The search covers 12 crystals that contain cadmium for a minimum direct gap of 3.30 eV, within 0.10 eV. Each candidate is run separately with mBJ in VASP 6.6.1. Structures come from an earlier relaxation with PBEsol. The mean atomic mass of each candidate is already known:

\begin{tabular}{lrr}
\hline
candidate & structure & mean atomic mass (u) \\
\hline
Cd4Te3Se & R3m & 113.93 \\
CdSnO3 & Pnma & 55.82 \\
TiCd2SnO6 & R3 & 48.74 \\
CdZnS2 & P-4m2 & 60.48 \\
ZnBe2Cd3S6 & P1 & 51.08 \\
Cd2HgSe3 & I-4m2 & 110.39 \\
MgCdSn2O4 & Pm & 54.77 \\
Zn4CdTe5 & I-4m2 & 101.19 \\
CsCdP3O6 & R3 & 39.48 \\
ZnCd2Se3 & I-4m2 & 87.85 \\
CdHgS2 & P-4m2 & 94.28 \\
Cd4HgS5 & P3m1 & 81.05 \\
\hline
\end{tabular}

The choice is guided by earlier results for crystals that contain cadmium: a higher mean atomic mass has mostly come with a smaller minimum direct gap.

Starting with CdZnS2, the calculated minimum direct gap is 3.04 eV.

Since the result falls short of the target, the next candidate is chosen with a lower mean atomic mass. This is MgCdSn2O4, with a mean atomic mass of 54.77 u, and its calculation yields 1.77 eV.

The result for MgCdSn2O4 moved away from the target, against the rule of thumb, so mean atomic mass is not all that counts. The search goes on. Since the result falls short of the target, the next candidate is chosen with a lower mean atomic mass. This is CsCdP3O6, with a mean atomic mass of 39.48 u, and its calculation yields 5.30 eV.

The linear estimate from the last two results is a mean atomic mass of about 48.14 u. The closest remaining candidate is TiCd2SnO6, at 48.74 u: 3.92 eV.

A straight line through the last two results puts the target at a mean atomic mass of about 52.90 u. Of those left, ZnBe2Cd3S6 comes nearest (51.08 u) and gives 3.36 eV.

This crystal fits the target, so the search stops here.